To find the pressure at which NaLaSn2O6 (Fm-3m) attains a minimum direct gap of 5.524 eV, within 0.040 eV, we performed a series of r2SCAN0 calculations with the unnamed plane-wave code. The crystal structures used in these calculations had been relaxed beforehand with r2SCAN. Since runs are possible only at 0, 2.5, 5, 7.5 and 10 GPa, the answer is restricted to these values.

An initial calculation at 5 GPa yields 5.164 eV.

As this falls short of the target and the direction of the dependence was not yet known, we made a second run at 7.5 GPa and obtained 5.354 eV.

Drawing a straight line through the last two points suggests that the target is reached at roughly 9.7 GPa. At the nearest available setting, 10 GPa, the calculation yields 5.537 eV.

This is close enough to the target of 5.524 eV to fall within the tolerance, which ended the search.